We searched 17 crystals that contain niobium for a band gap of 0.497 eV within 0.100 eV, calculating one candidate at a time with PBEsol in ABINIT. The geometries come from an earlier PBE relaxation.

Each candidate with its known mean atomic mass:

| candidate | mean atomic mass (u) |
|---|---|
| NbAl5 (P6_322) | 37.97 |
| TaNbCu2O6 (R3) | 49.69 |
| NbAu (P4/mmm) | 144.94 |
| TiNbRu2 (Heusler) | 85.73 |
| TaNb3N4 (Pmm2) | 64.46 |
| Ca2NbAlO6 (P4/mmm) | 29.60 |
| Li2TaNbO6 (R3) | 38.37 |
| LiNbO3 (R3c) | 29.57 |
| KNbSO2 (P4mm) | 39.21 |
| Ti3Nb (Amm2) | 59.13 |
| ScNbO4 (P-4m2) | 33.64 |
| TaNbPtRu5 (Pmm2) | 121.79 |
| AgNbO3 (R-3) | 49.75 |
| LiNbO3 (R-3) | 29.57 |
| Ti3Nb (Fm-3m) | 59.13 |
| TiNbSi2 (P4/mmm) | 49.24 |
| Li2TaNbO6 (R-3) | 38.37 |

The choice is guided by earlier results for crystals that contain niobium: where the mean atomic mass is higher, the band gap is mostly smaller.

First up is LiNbO3 (R-3): 3.916 eV. Above the target, hence TaNbPtRu5 next, whose mean atomic mass of 121.79 u is higher. Result: 0.000 eV. Below the target, hence TiNbRu2 next, whose mean atomic mass of 85.73 u is lower. Result: 0.000 eV. Too low. Next is TaNb3N4, with the lower mean atomic mass of 64.46 u, giving 0.396 eV. Since the value is too low, we pick Ti3Nb (Fm-3m) with its lower mean atomic mass (59.13 u) and obtain 0.000 eV. Contrary to the rule of thumb, Ti3Nb (Fm-3m) moved the result away from the target. The mean atomic mass alone does not decide, and the search continues. Since the value is too low, we pick TaNbCu2O6 with its lower mean atomic mass (49.69 u) and obtain 0.506 eV. The result is within tolerance, so this is the crystal sought, and the search ends after six runs.